For GaCo (CsCl type), which biaxial strain in the (111) plane gives a density of 9.55 g/cm³, within 0.02 g/cm³? I find out by running r2SCAN+rVV10 calculations in the unnamed code. I can only run the calculations at -1.5, -0.75, 0, +0.75 and +1.5 %, so the answer must be picked from these settings.

I start at 0 % and get 9.37 g/cm³.

The current result is too low. I use the fact that stretching a crystal usually lowers its density to choose the side, and run -1.5 %. The result is 9.56 g/cm³. The result lies within the tolerance, so I am done after two runs.